## Selecting from crystals of space group Imma by shear modulus

The target is a shear modulus of 88.88 GPa, within 2.00 GPa. The candidates are 10 crystals of space group Imma. Each is calculated in turn with SevenNet-l3i5 in SevenNet.

Earlier calculations give the volume per atom of each candidate. The table lists these values.

```
candidate	volume per atom (Å³)
ScFeCo	13.675
TiVC2	9.576
MgZnPt	16.626
TiMoN	12.146
MgZnNi	14.591
MgZnPd	16.654
K2Mg2SbAs	30.463
ScAlO3	9.775
MgAlGaO4	10.270
AlInCdO4	12.574
```

Earlier results for crystals of space group Imma show a pattern. Those with a larger volume per atom mostly have a lower shear modulus. This guides the choice.

K2Mg2SbAs is calculated first. Its shear modulus is 11.97 GPa.

Too low. The next candidate needs a smaller volume per atom. We take MgZnPd, at 16.654 Å³. The result is 33.07 GPa.

The result lies below the target. So we move to a smaller volume per atom. TiVC2, with 9.576 Å³, gives 157.87 GPa.

A straight line through the last two results puts the target at a volume per atom of about 13.489 Å³. Among those left, ScFeCo comes nearest, at 13.675 Å³. It gives 34.22 GPa.

Draw a straight line through the last two points. It meets the target near a volume per atom of 11.863 Å³. TiMoN is closest, at 12.146 Å³, and yields 88.66 GPa.

This crystal is the one we were looking for. The search ends.